This section searches 15 crystals of space group P2/c for a density of 6.030 g/cm³, with a tolerance of 0.200 g/cm³. Each candidate is calculated in turn with CHGNet 0.3.0 using the chgnet package.

Each candidate's mean atomic mass is known in advance and appears in the following table.

```
candidate,mean atomic mass (u)
NbFeO4,35.46
GdTaO4,67.03
YTaO4,55.64
ZnSeO4,34.72
NiWO4,51.09
ZrWO4,56.51
ZrTiO4,33.85
ZnTeO4,42.83
ScNbO4,33.64
TaInO4,59.96
NbMnO4,35.31
TiVSi4,35.19
NbInO4,45.29
DyTaO4,67.91
TaAlO4,45.32
```

The choice of candidates is guided by earlier results for crystals of space group P2/c, in which a higher mean atomic mass mostly coincides with a higher density. The search starts with ZnSeO4, whose density comes out as 5.445 g/cm³. To raise the value, the next candidate is ZnTeO4, with a higher mean atomic mass of 42.83 u. Its result is 6.117 g/cm³. This crystal fulfils the condition, which concludes the search.